The density of states near the Fermi level of Bi2Se (P-3m1) as a function of biaxial strain in the (0001) plane

This exercise finds the biaxial strain in the (0001) plane giving Bi2Se (P-3m1) a density of states near the Fermi level of 0.599 states/eV per atom, within 0.004 states/eV per atom. All runs are rVV10 calculations in the unnamed plane-wave code. The calculations can be set up for the following settings and no others: -0.5, 0, +0.5 and +1 %.

The search begins at +0.5 %, with a result of 0.572 states/eV per atom.

This is too low, and one run does not show which way to go. A second run at +1 % gives 0.600 states/eV per atom.

The value is close enough to the target, so the search ends after two runs.